# Strain along [010] under uniaxial stress as a control on the density of HfTiO4 (Pmmm)

At which strain along [010] under uniaxial stress would the density of HfTiO4 (Pmmm) come to 7.002 g/cm³, within 0.008 g/cm³? We answered this with r2SCAN runs in VASP 6.6.1. Runs were possible only at -1.5, -0.75, 0, +0.75 and +1.5 %.

The search began at -0.75 %, with a result of 7.040 g/cm³. Because stretching a crystal usually lowers its density, and the value so far was too high, we moved to 0 %. It gave 7.002 g/cm³. That result lay close enough to the target of 7.002 g/cm³, so no further runs were made.